### Target gap between filled and empty levels search in point defects in crystals that contain sulfur

Goal: among 11 point defects in crystals that contain sulfur, find one with a gap between filled and empty levels of 1.930 eV within 0.080 eV. Each candidate is calculated in turn with HSE06+D3(BJ) using the unnamed code.

The distance to the site's neighbours of each candidate is known from earlier calculations, as listed below.

```
candidate  crystal structure                      defect  mean distance to neighbours (Å)
NbS3                     P-1                    12.5% Zr                             2.59
HfS3                  P2_1/m   I-doped, cell of 32 atoms                             2.86
TiS2               CdI2 type  Se-doped, cell of 27 atoms                             2.52
SnS2                  P6_3mc  Cd-doped, cell of 54 atoms                             2.59
GeS2                P4_2/nmc  Se-doped, cell of 24 atoms                             2.34
Bi3Te2S                P-3m1  Sb-doped, cell of 36 atoms                             3.05
Hf2PtS6                P-3m1  As-doped, cell of 36 atoms                             2.64
SiS2                  P2_1/c  Sn-doped, cell of 36 atoms                             2.38
HfS2               CdI2 type  Se-doped, cell of 27 atoms                             2.65
S                     P3_221  Co-doped, cell of 27 atoms                             2.24
Zn2In2S5                 R3m  Cd-doped, cell of 36 atoms                             2.49
```

Guiding the choice is a trend from earlier results for point defects in crystals that contain sulfur: those with a larger distance to the site's neighbours mostly have a smaller gap between filled and empty levels. With Se-doped TiS2 as the starting point, the result is 0.383 eV. Since the result falls short of the target, Co-doped S follows, with a smaller distance to the site's neighbours of 2.24 Å, and yields 1.895 eV. With a result matching 1.930 eV, this crystal is the one looked for. It took two runs.